The task is to identify which of 10 crystals of space group Pmm2 has a longitudinal speed of sound of 8.28 km/s, within 0.20 km/s. The longitudinal speed of sound is calculated for one candidate at a time with LDA in CP2K.

Values of the mean nearest-neighbour distance from earlier calculations are available for all candidates and are tabulated below.

<table>
<tr><th>candidate</th><th>mean nearest-neighbour distance (Å)</th></tr>
<tr><td>SiGe2Pb</td><td>2.48</td></tr>
<tr><td>CdHgSeS</td><td>2.55</td></tr>
<tr><td>GeSnTeSe</td><td>2.80</td></tr>
<tr><td>AlInAsP</td><td>2.43</td></tr>
<tr><td>Al2In2SbAsP2</td><td>2.47</td></tr>
<tr><td>Si7Sn</td><td>2.36</td></tr>
<tr><td>Al4SbAsP2</td><td>2.41</td></tr>
<tr><td>AlGaIn2Sb4</td><td>2.68</td></tr>
<tr><td>Al3BAs2P2</td><td>2.27</td></tr>
<tr><td>B4SbAsP2</td><td>2.01</td></tr>
</table>

Among crystals of space group Pmm2, a larger mean nearest-neighbour distance has in earlier results mostly gone with a lower longitudinal speed of sound. The choice of candidates is guided accordingly.

Starting with GeSnTeSe, the calculation yields a longitudinal speed of sound of 3.35 km/s. Since the result falls short of the target, the next candidate should have a smaller mean nearest-neighbour distance. This is Al3BAs2P2 (2.27 Å), which gives 6.99 km/s. A straight line through the last two results puts the target at a mean nearest-neighbour distance of about 2.08 Å. Of the remaining candidates, B4SbAsP2 comes nearest (2.01 Å), and it gives 8.28 km/s. The crystal sought has thus been found after three runs.